## Finding a target lattice parameter c for Al2GaInSb4 (Pm) by varying the share of Sb replaced by As

At which share of Sb replaced by As does the lattice parameter c of Al2GaInSb4 (Pm) reach 7.226 Å, within 0.020 Å? We answer this with calculations using PBEsol in VASP 6.6.1. Runs are available at 0, 25, 50 and 75 % and at no other settings.

Starting at 0 %, the calculation returns 7.636 Å. The value from the first run, made at the end of the range, is too high. The remaining settings all lie on one side, so 25 % comes next. It yields 7.505 Å. The straight line through our last two points crosses the target near 78 %. Running at 75 %, the closest setting, gives 7.230 Å. With 7.230 Å at 75 %, the target is met, and the search is done after three runs.